## Mean nearest-neighbour distance of ZrTaPb2O6 (P4/mmm) as a function of pressure

At which pressure does the mean nearest-neighbour distance of ZrTaPb2O6 (P4/mmm) come to 2.1926 Å, within 0.0020 Å? Calculations with optB88-vdW in CP2K 2026.2 are used to answer this. Results can be obtained for 0, 4, 8 and 12 GPa, and for no setting in between or beyond.

The first run, at 0 GPa, gives 2.2077 Å.

So far the result is too high. It is known that pressure usually brings the atoms closer together. This points to 4 GPa as the next setting, and it gives 2.1927 Å. This is within the tolerance, and the search ends here.